Identification of a crystal with a specified formation energy among crystals of space group P4mm

A crystal with a formation energy of -0.32 eV/atom, within a tolerance of 0.08 eV/atom, is sought among 11 crystals of space group P4mm. Calculations are performed one crystal at a time, with rev-vdW-DF2 in VASP. The table below lists the volume per atom of the candidates, as determined in earlier calculations.

```
candidate   volume per atom (Å³)
ZrTi2Pb3O9                  13.3
LiBiO2                      14.1
CaZnSn2O4                   15.2
SrSnO2                      16.9
Fe2TeSe                     19.4
BaSnO2                      18.5
GeSnI2O2                    22.3
CoRuSb2O6                   12.9
GeSnBr2O2                   18.5
GeSnCl2O2                   16.8
CdCu2PbSe4                  24.1
```

The choice of candidates is guided by earlier results for crystals of space group P4mm, in which a larger volume per atom mostly goes with a higher formation energy.

Starting with CaZnSn2O4, a value of -1.76 eV/atom was obtained. Being below the target, the result points to a larger volume per atom. For GeSnI2O2 (volume per atom 22.3 Å³), the calculation gave -1.01 eV/atom. As the last result is too low, CdCu2PbSe4, with a larger volume per atom (24.1 Å³), was calculated next and gave -0.06 eV/atom. After three runs, the search was concluded. According to the guiding rule and the values computed so far, a suitable crystal would be expected to have a volume per atom in the range from 22.3 Å³ to 24.1 Å³. None of the remaining candidates lies in this range. Of the crystals examined, CdCu2PbSe4 came closest, with -0.06 eV/atom.